I searched 11 crystals that contain indium for a formation energy of -1.976 eV/atom, with a tolerance of 0.060 eV/atom, calculating one candidate at a time with SevenNet-l3i5 in SevenNet 0.13.0.

I collected the volume per atom of the candidates from earlier calculations in this table:

```
candidate            volume per atom (Å³)
AlGa2InO6 (P-3m1)                    11.0
AlInCdTe4 (I-4)                      35.4
In3CuAu2 (P-3m1)                     22.0
ScInSe3 (R-3c)                       26.6
TiIn2Co5N2 (I4/mmm)                  11.9
Sc4InN5 (I4/mmm)                     11.8
ScAl2In2N5 (R3m)                     13.5
MgZrInRu (F-43m)                     19.1
InGaZnO4 (R3m)                       12.2
Y6GaInN8 (C2/m)                      14.0
InBiSO2 (I4mm)                       17.0
```

Earlier results for crystals that contain indium suggest that the formation energy is mostly higher when the volume per atom is larger. That guided my choice.

The first run, on InBiSO2, gives -0.987 eV/atom.

With the value too high, the next candidate is AlGa2InO6, with a smaller volume per atom (11.0 Å³). It yields -1.969 eV/atom.

This crystal is the one I was searching for.